### Searching crystals of two elements for a wanted minimum direct gap

To find which of 12 crystals of two elements comes within 0.10 eV of a minimum direct gap of 3.95 eV, I ran TASK in VASP for one candidate at a time. The crystal structures had been relaxed with HSE06 before these calculations. Below is the mean atomic mass of each candidate, which is already known.

| candidate | mean atomic mass (u) |
|---|---|
| SnO2 (Pa-3) | 50.2 |
| InBr (Cmcm) | 97.4 |
| MgS (wurtzite) | 28.2 |
| HfSe2 (Pca2_1) | 112.1 |
| HfS2 (Pca2_1) | 80.9 |
| TiO2 (I4_1/amd) | 26.6 |
| SiC (P6_3mc) | 20.0 |
| BP (zinc blende) | 20.9 |
| HfO2 (P4_2/nmc) | 70.2 |
| CdS (zinc blende) | 72.2 |
| WO3 (ReO3 type) | 58.0 |
| InI (Cmcm) | 120.9 |

In earlier results for crystals of two elements, the minimum direct gap was mostly smaller where the mean atomic mass was higher. I took this as the guide for the search.

I started with HfS2. Its minimum direct gap comes out as 2.27 eV. Too low. I moved to a lower mean atomic mass with MgS (28.2 u), which gives 5.98 eV. A straight line through the last two results puts the target at a mean atomic mass of about 57.0 u. Of those left, WO3 comes nearest (58.0 u), and it gives 2.45 eV. The linear estimate from the last two results is a mean atomic mass of about 45.3 u. The closest remaining candidate is SnO2, at 50.2 u, giving 2.54 eV. No crystal was found. Given the results so far and the rule that set the order of the search, the window for the mean atomic mass is 28.2 u to 50.2 u. None of the remaining candidates lies in that window. The closest result: SnO2, with 2.54 eV.